Target: a lattice thermal conductivity at 300 K of 827.30 W/(m K) for BN (zinc blende), within 10.00 W/(m K). Setting: strain along [110] under uniaxial stress. Method: PBEsol in VASP. The available settings are limited to -3, -1.5, 0, +1.5 and +3 %.

At 0 %, the first result is 881.24 W/(m K). That is above the target, and a single run does not show which way to move, so a second run is made at +3 %. It gives 751.49 W/(m K). A straight line through the last two runs reaches the target at about +1.2 %. The nearest available setting is +1.5 %, which gives 827.29 W/(m K). That falls within tolerance, which finishes the search in three runs.